The aim here is to find, among 10 crystals of space group I4mm that contain phosphorus, one with a formation energy of -0.7882 eV/atom to within 0.0500 eV/atom. Each candidate is calculated in turn using r2SCAN in VASP.

From earlier calculations, we have the following values of mean nearest-neighbour distance for the candidates.

| candidate | mean nearest-neighbour distance (Å) |
|---|---|
| Ba4BiPSe | 3.14 |
| SrPd2BiP | 2.67 |
| Sr4Pd8BiSbAs4P2 | 2.68 |
| SrAg2BiP | 2.82 |
| In6BAs2P5 | 2.49 |
| Ru8Ge2BP | 2.28 |
| SrPt2BiP | 2.67 |
| Ba2Ca2BiPS | 2.97 |
| SrNi2BiP | 2.50 |
| AlGaInP3 | 2.43 |

For crystals of space group I4mm that contain phosphorus, a larger mean nearest-neighbour distance has mostly gone along with a lower formation energy in earlier results. That trend guides which candidate to try. Starting with Ru8Ge2BP, the calculation gives 0.0298 eV/atom. Since the result is above the target, the next candidate should have a larger mean nearest-neighbour distance. We pick Sr4Pd8BiSbAs4P2 (2.68 Å), which gives -0.8043 eV/atom. That settles it: this is the crystal the search set out to find.